# Matching a wanted maximum zone-centre phonon frequency without LO shift within crystals of space group Cmmm that contain oxygen

Which of 11 crystals of space group Cmmm that contain oxygen has a maximum zone-centre phonon frequency without LO shift of 411 cm⁻¹, within 20 cm⁻¹? We calculate the maximum zone-centre phonon frequency without LO shift one candidate at a time with SevenNet-0+D3(BJ) in SevenNet.

Earlier calculations provide the mean nearest-neighbour distance for every candidate, as summarised below.

```
candidate,mean nearest-neighbour distance (Å)
La2ScTaO7,2.14
SrCaZr2O6,2.19
La2LuTaO7,2.15
Sr2I2O,2.89
SrZr2PbO6,2.22
La2YTaO7,2.15
Sr2Br2O,2.80
GePbO4,1.96
Sr2OF2,2.47
Ti2SnPb3O9,2.12
Si3CO8,1.64
```

Earlier results for crystals of space group Cmmm that contain oxygen show that those with a larger mean nearest-neighbour distance mostly have a lower maximum zone-centre phonon frequency without LO shift, and this guided the choice of candidates.

1. For the first candidate, La2YTaO7, the calculation gives 703 cm⁻¹.
2. The value exceeds the target, so the next candidate has a larger mean nearest-neighbour distance. This is Sr2Br2O, with 2.80 Å, and it gives 370 cm⁻¹.
3. With the result too low, the search moves to Sr2OF2, whose mean nearest-neighbour distance of 2.47 Å is smaller, and obtains 486 cm⁻¹.

The guiding rule, applied to the results gathered so far, narrows the mean nearest-neighbour distance of the wanted crystal to the range from 2.47 Å to 2.80 Å. None of the candidates left to try falls within it, so the screening stops short of its aim, the nearest value being the 370 cm⁻¹ found for Sr2Br2O.